Target: a longitudinal speed of sound of 7.34 km/s, within 0.20 km/s, among 11 crystals of space group P-3m1 that contain nitrogen. Each candidate is calculated with SevenNet-0 in SevenNet, one after the other.

The table below gives the known mean atomic mass for every candidate.

| candidate | mean atomic mass (u) |
|---|---|
| Hf6C5N | 95 |
| VWN2 | 66 |
| Ti6C5N | 30 |
| HfMoN2 | 76 |
| Zr6C5N | 52 |
| Nb8C7N | 53 |
| Ti3CN2 | 31 |
| Hf2SN2 | 83 |
| YSc2N3 | 37 |
| ZrWN2 | 76 |
| Nb8CN7 | 53 |

Among crystals of space group P-3m1 that contain nitrogen, a higher mean atomic mass mostly goes with a lower longitudinal speed of sound, according to earlier results. This guides the choice of candidates.

For Hf6C5N, the first candidate, the result is 5.88 km/s. With the value too low, ZrWN2 follows, with a lower mean atomic mass of 76 u. It yields 6.57 km/s. To raise the result, the search moves to a lower mean atomic mass, choosing VWN2 (66 u). Its result is 6.96 km/s. The result lies below the target. Next is Nb8C7N, whose mean atomic mass of 53 u is lower, and the calculation gives 7.34 km/s. That is within the tolerance, which ends the search with this crystal.